Target minimum direct gap in crystals that contain aluminium

Goal: find one of 13 crystals that contain aluminium with a minimum direct gap of 0.99 eV, within 0.07 eV. Candidates are calculated one by one with LDA in ABINIT 10.8.3. The structures used here come from an earlier relaxation with PBE+D3(BJ).

The table lists the mean atomic mass of each candidate. These values are already known.

| candidate | structure | mean atomic mass (u) |
|---|---|---|
| AlB3N4 | Imm2 | 14.43 |
| Al2GaB3N6 | Cm | 20.01 |
| Al2GaB3N6 | Amm2 | 20.01 |
| AlCuBr4 | Cmmm | 68.36 |
| AlB3PN3 | Pmm2 | 16.55 |
| AlBN2 | P-3m1 | 16.45 |
| Al4Te2SeS | P3m1 | 59.27 |
| Al2SeS | P-6m2 | 41.25 |
| Al2S3 | P-3m1 | 30.03 |
| AlBN2 | P-6m2 | 16.45 |
| Al4TeSeS2 | P3m1 | 47.33 |
| AlB7N8 | Amm2 | 13.42 |
| AlInS3 | Cm | 47.60 |

The search relies on a rule for crystals that contain aluminium. From earlier results, those with a higher mean atomic mass mostly show a smaller minimum direct gap.

Candidate 1 is AlB7N8, with a result of 2.73 eV.

Too high. We pick a candidate with a higher mean atomic mass, Al4Te2SeS (59.27 u). The result is 1.02 eV.

This crystal meets the target of 0.99 eV. The search ends here.